The aim is a crystal among 10 point defects in crystals that contain nitrogen whose change in volume per atom is 1.402 %, within 0.300 %. The change in volume per atom is obtained with rSCAN in VASP for one candidate after another. Earlier calculations give the distance to the site's neighbours for every candidate, as listed below.

```
candidate	crystal structure	defect	mean distance to neighbours (Å)
Y2Sc2InN5	I4/mmm	20% C	2.3642
Zr2HfN3	P-3m1	25% Nb	2.2367
ZrHf5N6	P-6m2	20% W	2.1900
Ta2W3CN4	P-6m2	P-doped, cell of 40 atoms	2.3281
ZrTiN2	R-3m	25% W	2.1693
ScAl2InN4	I-4	25% Cd, −1% biaxial strain in the (001) plane	2.2055
RuMo7N8	P-3m1	14.3% Nb	2.2791
Hf3TiCN3	P4mm	8.33% Nb	2.2509
Zr2HfCN2	P3m1	25% P	2.4500
ZrTiVN3	P3m1	16.7% Cl	2.7007
```

The choice among point defects in crystals that contain nitrogen is guided by earlier results. Within point defects in crystals that contain nitrogen, a larger distance to the site's neighbours mostly comes with a larger change in volume per atom.

The search starts with Hf3TiCN3 with 8.33% Nb, which gives -0.527 %.

With the value too low, the next candidate is P-doped Ta2W3CN4, with a larger distance to the site's neighbours (2.3281 Å). It yields 1.880 %.

A straight line through the last two results puts the target at a distance to the site's neighbours of about 2.3128 Å. RuMo7N8 with 14.3% Nb comes nearest among those left, at 2.2791 Å, and gives 1.227 %.

The crystal matches the target of 1.402 %. The search ends after three runs.